# Biaxial strain in the (100) plane as a route to a target minimum direct gap in Si2GeN4 (Pm)

This search looks for the biaxial strain in the (100) plane at which the minimum direct gap of Si2GeN4 (Pm) equals 3.848 eV, to within 0.010 eV. All runs are done with vdW-DF2 in SIESTA 5.4.2. Relaxation of the structures was done earlier, using PBEsol. A run can be set up at -1, -0.5, 0, +0.5 and +1 %, but not at any other setting.

At +1 %, the first value is 3.716 eV. An end setting was tried first, and the value it gave lies below the target. The remaining candidates are therefore all on one side. +0.5 % is next and yields 3.786 eV. A straight line through the last two runs reaches the target at about +0.06 %. The nearest available setting is 0 %, which gives 3.848 eV. That meets the target within the tolerance, so the search finishes with three runs.